Selection from crystals that contain tin on the basis of band gap

Which of 15 crystals that contain tin has a band gap of 2.834 eV, within 0.100 eV? Candidates are calculated one by one, using r2SCAN in VASP 6.6.1. Structural relaxation was carried out separately, with LDA, prior to these calculations.

Known values of mean atomic mass for the candidates are as follows.

```json
[
  {"candidate": "Hg2SnTeSe2", "structure": "I4/mmm", "mean atomic mass (u)": 134.24},
  {"candidate": "K2SnCl6", "structure": "Fm-3m", "mean atomic mass (u)": 45.51},
  {"candidate": "Ag3Sn", "structure": "P-6m2", "mean atomic mass (u)": 110.58},
  {"candidate": "Si3SnO8", "structure": "C2/m", "mean atomic mass (u)": 27.58},
  {"candidate": "ZrSnPb2O6", "structure": "P4mm", "mean atomic mass (u)": 72.03},
  {"candidate": "Si2Ge3Sn2C", "structure": "Cmm2", "mean atomic mass (u)": 65.44},
  {"candidate": "ZrSnS4", "structure": "Imma", "mean atomic mass (u)": 56.36},
  {"candidate": "ZrSnPb2O6", "structure": "R3m", "mean atomic mass (u)": 72.03},
  {"candidate": "Ba2TiSnO6", "structure": "P4/mmm", "mean atomic mass (u)": 53.72},
  {"candidate": "Sr2TiSnO6", "structure": "P4mm", "mean atomic mass (u)": 43.78},
  {"candidate": "Au3Sn", "structure": "P-6m2", "mean atomic mass (u)": 177.41},
  {"candidate": "SnO2", "structure": "P6_222", "mean atomic mass (u)": 50.24},
  {"candidate": "Sr2ZrSnS2O4", "structure": "I4/m", "mean atomic mass (u)": 51.33},
  {"candidate": "BaSn3", "structure": "P6_3/mmc", "mean atomic mass (u)": 123.37},
  {"candidate": "Co3Ag3Sn2", "structure": "R3m", "mean atomic mass (u)": 92.23}
]
```

In crystals that contain tin, earlier calculations show the band gap tending to be smaller when the mean atomic mass is higher. Candidates are chosen with this in mind.

1. Starting with Ag3Sn, the band gap comes out at 0.000 eV.
2. Next comes K2SnCl6, chosen for its lower mean atomic mass of 45.51 u because the last result was too low, and it yields 2.812 eV.

The result lies within tolerance of the target of 2.834 eV, so the search closes with this crystal.